The question here is which pressure brings the lattice parameter c of CuPt (R-3m) to 12.6842 Å within 0.0100 Å. It is answered with PET-OMAD-S calculations in UPET 0.3.1. At settings other than 0, 3, 6, 9 and 12 GPa, no runs could be done.

At 0 GPa, the first calculation gives 12.7479 Å. Up to this point the value was too high. It is known that pressure usually shortens the lattice parameters, so the search moved to 6 GPa and obtained 12.6140 Å. A linear estimate from the last two runs puts the target at about 2.9 GPa, so the next run is at 3 GPa, the nearest setting available. It gives 12.6780 Å. The difference from the target is within the tolerance, and the search was complete after three runs.